Among 15 crystals of space group P4/mmm, the one with a transverse speed of sound of 4.056 km/s, within 0.080 km/s, was sought. The transverse speed of sound was calculated for one candidate at a time at the PET-OMat-S level with UPET. The mean atomic mass of each candidate, which is already known, is listed in the following table.

| candidate | mean atomic mass (u) |
|---|---|
| Rh2WMo | 121 |
| SrRuNO2 | 47 |
| KScTi2O6 | 28 |
| TaNbP2 | 84 |
| TiTaAl2 | 71 |
| FeNi6Pt | 75 |
| Mn5Ni2Pt3 | 98 |
| Ce2AlFeO6 | 46 |
| Al3PtRu2 | 80 |
| MnRu3 | 90 |
| FeNi2Pd | 70 |
| CoRu | 80 |
| Co2NiIr | 92 |
| LuGa2Pt | 127 |
| LiBi | 108 |

Earlier results for crystals of space group P4/mmm show that those with a higher mean atomic mass mostly have a lower transverse speed of sound. This trend was used to guide the choice of candidates. For LiBi, the first candidate, the transverse speed of sound was calculated as 1.040 km/s. This result is too low, so a crystal with a lower mean atomic mass was chosen next: KScTi2O6, whose mean atomic mass is 28 u. It gave 4.104 km/s. Since this result lies within the tolerance, the search was concluded with this crystal.